Value of the pressure for a chosen lattice parameter b in HfAl (Cmcm)

At which pressure does the lattice parameter b of HfAl (Cmcm) reach 10.69 Å, within 0.02 Å? r2SCAN calculations in VASP answer this. Calculations are available only at the following settings: 0, 5, 10, 15 and 20 GPa.

The search begins at 0 GPa, with a result of 10.82 Å.

Because pressure usually shortens the lattice parameters and the value so far is too high, 5 GPa is the setting to try next. It gives 10.70 Å.

The result meets the target of 10.69 Å within the tolerance, so no further run is needed. The search took two runs.